# Screening crystals that contain aluminium for a target band gap

The question is which of 14 crystals that contain aluminium reaches a band gap of 5.674 eV, within 0.200 eV. We answer it by calculating one candidate after the other with PBEsol in GPAW. We did not relax the structures with the same method: that step had already been done with r2SCAN.

We start from the mean atomic mass of the candidates, known in advance and given in the following table.

| candidate | structure | mean atomic mass (u) |
|---|---|---|
| YScAlN3 | Pm | 34 |
| Sc3Al3Ga2As8 | Cmm2 | 60 |
| GaAlAs2 | Cm | 62 |
| AlIn2SbAs2 | I-4m2 | 88 |
| Al2SiO5 | Pnma | 20 |
| LiAlAg2 | Pm-3m | 62 |
| AlIn7N8 | P-42m | 59 |
| Ti5TaAl2C4 | P3m1 | 44 |
| NbAl5 | P6_322 | 38 |
| AlGaO3 | R3c | 29 |
| Al2SiO5 | C2/c | 20 |
| KAlMo2O8 | P-3m1 | 32 |
| Al2InBi2As | Cm | 110 |
| NbAlPb2O6 | Amm2 | 63 |

Earlier results for crystals that contain aluminium show that those with a higher mean atomic mass mostly have a smaller band gap. We use this to guide the choice.

The search opens with NbAl5. Its band gap is 0.000 eV. This is too low, so we turn to a crystal with a lower mean atomic mass: Al2SiO5 (C2/c), whose mean atomic mass is 20 u. It gives 5.759 eV. This is the crystal we were looking for, and the search ends here after two runs.